The question for SnTe (rock salt) is this: at which share of Sn replaced by Ca does its Debye temperature come to 220.67 K, within 4.00 K? Calculations with PET-MAD-S 1.6 in UPET 0.3.1 will tell us. The calculations, however, can be carried out only at 0, 25, 50, 75 and 100 %, so any answer has to come from among these settings.

Starting at 0 %, we obtain 185.67 K.

A value that is too low at an end of the range tells us which way to go, since settings exist on one side only. The next step is 25 %, and this run gives 202.91 K.

A linear estimate from the last two runs places the target near 51 %. The nearest setting we can use is 50 %, and there the calculation gives 223.18 K.

The result therefore lies close enough to the target of 220.67 K, and we stop after three runs.